Among 10 crystals of space group P2/m, the aim was to find one with a formation energy of -0.3259 eV/atom, within 0.0800 eV/atom. Each candidate was calculated separately with AM05 in SIESTA. The following table lists the candidates with their mean atomic mass, which did not need to be calculated.

\begin{tabular}{lr}
\hline
candidate & mean atomic mass (u) \\
\hline
HfTi2TaN4 & 63.90 \\
TaPt2SnTe8 & 142.55 \\
TaVSe5 & 89.54 \\
TaVO5 & 44.56 \\
TaMo3 & 117.20 \\
Bi4P4Te3S3 & 102.77 \\
PdPtTe2Se2 & 119.11 \\
TaPt2WTe8 & 147.98 \\
Bi2P2Te2S & 109.60 \\
AgW3 & 164.85 \\
\hline
\end{tabular}

Earlier results showed a trend for crystals of space group P2/m: those with a higher mean atomic mass mostly had a higher formation energy. This guided which candidate was tried.

1. The first candidate was Bi2P2Te2S, with a calculated formation energy of 0.1142 eV/atom.
2. To bring the value down, a candidate with a lower mean atomic mass was needed. The choice was TaVSe5, at 89.54 u, and its result was -0.2969 eV/atom.

This identified the crystal that had been sought, so no more candidates were checked.